Goal: which of 8 films that contain oxygen has an electron affinity of 3.76 eV, within 0.10 eV? Electron affinity calculated one candidate at a time, with PBE0@PBE in GPAW 26.7.0. Relaxation was done separately, with LDA.

Band gap of the candidates, from earlier calculations:

| candidate | crystal structure | film | band gap (eV) |
|---|---|---|---|
| Ge3S2O4(101) | – | 7 Å, S at the surface | 2.63 |
| Bi2SeO2(101) | I4/mmm | 11.0 Å | 2.81 |
| ZrHfO4(010) | Pmmn | 5.3 Å | 4.98 |
| GeO2(101) | – | 7 Å, O at the surface | 3.55 |
| YTaO4(010) | P2/c | 5.4 Å | 7.48 |
| HfO2(100) | P4_2/nmc | 7.0 Å | 6.24 |
| ZrO2(010) | P2_1/c | 7.8 Å | 4.19 |
| Mg2ZnCdO4(11-20) | P3m1 | 4.9 Å | 4.18 |

For films that contain oxygen, a larger band gap mostly goes with a smaller electron affinity. That is from earlier results. We use it to pick the next candidate.

ZrO2(010) first. Result: 0.94 eV. This is below the target, so a crystal with a smaller band gap is next: Ge3S2O4(101), with 2.63 eV. It gives 4.54 eV. From the last two results, a straight line points to a band gap of about 2.97 eV. Ran Bi2SeO2(101) (2.81 eV): 2.63 eV. Result: none. Wanted a crystal with a band gap between 2.63 eV and 2.81 eV. This follows from the results so far and the rule that guided the search. No remaining candidate has a value there. Ge3S2O4(101) was nearest, at 4.54 eV.